The density of GaInSeS (P-3m1) as a function of biaxial strain in the (0001) plane

We seek the biaxial strain in the (0001) plane that brings the density of GaInSeS (P-3m1) to 4.79 g/cm³. The tolerance is 0.01 g/cm³. Calculations use PBE+D3(BJ) in VASP 6.6.1. Calculations are available only at 0, +1.2, +2.4 and +3.6 %.

The search begins at +2.4 %, with a result of 4.71 g/cm³.

So far the value is too low. The next setting is 0 %, chosen because stretching a crystal usually lowers its density. It gives 4.86 g/cm³.

Drawing a straight line through the last two results points to about +1.1 %. At the nearest setting, +1.2 %, the result is 4.79 g/cm³.

It matches the target of 4.79 g/cm³ within the tolerance. No further runs are needed.